# Finding the biaxial strain in the (001) plane that gives Si3GeSn2N8 (C2) the wanted density

Using PET-OMat-S in UPET, I search for the biaxial strain in the (001) plane at which the density of Si3GeSn2N8 (C2) equals 4.984 g/cm³, within 0.010 g/cm³. I can only run the calculation at the following settings: -1.6, -0.8, 0, +0.8 and +1.6 %.

My first run is at −1.6 %. The result is 5.206 g/cm³. My result is too high at this point. Since stretching a crystal usually lowers its density, the next setting should be −0.8 %. It gives 5.147 g/cm³. The linear estimate from the last two runs puts the target at about +1.41 %. The nearest setting I can use is +1.6 %, and there I get 4.982 g/cm³. The result is close enough to the target, so I end the search after three runs.